Finding the biaxial strain in the (0001) plane that gives GaIn3Se3S (P3m1) a chosen effective hole mass

For GaIn3Se3S (P3m1), the task is to locate the biaxial strain in the (0001) plane that gives an effective hole mass of 0.216 mₑ, with a tolerance of 0.005 mₑ. The runs are done with PBE+D3(BJ) in VASP. We cannot choose the setting freely, because runs are possible only at -2.4, -1.6, -0.8 and 0 %.

We start at 0 % and obtain 0.147 mₑ.

Since the first run, made at the end of the range, gave a value that was too low, every setting that could raise it lies on the same side. We take -1.6 % next and find 0.215 mₑ. Since this lies within the tolerance, no further runs are needed. In total the search took two runs.